The aim is to find, among 16 crystals that contain aluminium, one with an effective electron mass of 1.44 mₑ (tolerance 0.08 mₑ). Candidates are calculated one by one using r2SCAN in the unnamed plane-wave code.

For each candidate, the band gap is already known from earlier calculations and is given here.

```
candidate	band gap (eV)
BaZrAl2O6 (P4/mmm)	2.12
ScZnAlO4 (R3m)	3.83
LaAl2FeO6 (I-42m)	1.05
ScAlO3 (C2/c)	4.52
Al6Sb2AsP3 (P3m1)	0.60
AlPO4 (I-4)	6.50
LuAlO3 (R32)	4.86
Al2In2SbP3 (Amm2)	1.00
Al2Ga2GeSb2Te (C2)	0.98
Al3In2AsP4 (R3m)	1.70
YAlBN3 (P3m1)	1.94
AlGaHgSe4 (I-4)	1.79
Al2TlAgF8 (I4/mmm)	3.49
ScAlGaInO6 (R3)	3.85
AlP (wurtzite)	2.30
InAlN2 (P-3m1)	1.51
```

Earlier work on crystals that contain aluminium suggests that their band gaps and effective electron masses mostly rise together, a larger band gap going with a larger effective electron mass. That guided the selection here.

YAlBN3 is calculated first and gives 0.26 mₑ. With the result too low, the next choice is ScAlO3, which has a larger band gap (4.52 eV). The calculation gives 2.60 mₑ. Taking the last two results as points on a straight line places the target at a band gap near 3.24 eV. With 3.49 eV, Al2TlAgF8 is the nearest remaining candidate. It gives 1.47 mₑ. As this is close enough to the target of 1.44 mₑ, no further crystals were examined.